The task is to find the share of Au replaced by Pd that brings the lattice parameter b of NaAuPb (Fmmm) to 9.22 Å, within 0.04 Å, using PBEsol in the unnamed plane-wave code. Our options for the calculation are 0, 25, 50, 75 and 100 %. Any answer has to be one of these.

The first run, at 50 %, gives 9.37 Å.
That's too high, and from one run we can't tell which way to move, so the next run is at 0 %. It gives 9.83 Å.
If the change were linear, the target would be at about 66 %. Nearest to that is 75 %, and the run there gives 9.22 Å.
That is within the tolerance, so we stop.